This part concerns Ta3Pt5W2 (P4/mmm). Using PBEsol calculations in VASP 6.6.1, I search for the biaxial strain in the (001) plane at which its volume per atom is 15.19 Å³, give or take 0.02 Å³. I can only run calculations at the following settings: -2.25, -1.5, -0.75 and 0 %.

I started at 0 %, which gives 15.56 Å³. The value so far was too high. Since stretching a crystal usually gives it more volume, I moved to -0.75 %, on the side this points to, and obtained 15.43 Å³.

On a linear estimate through the last two runs, the target lies at about -2.13 %. I used -2.25 %, the nearest available, and obtained 15.18 Å³. With that, the target of 15.19 Å³ is met within the tolerance, after three runs in total.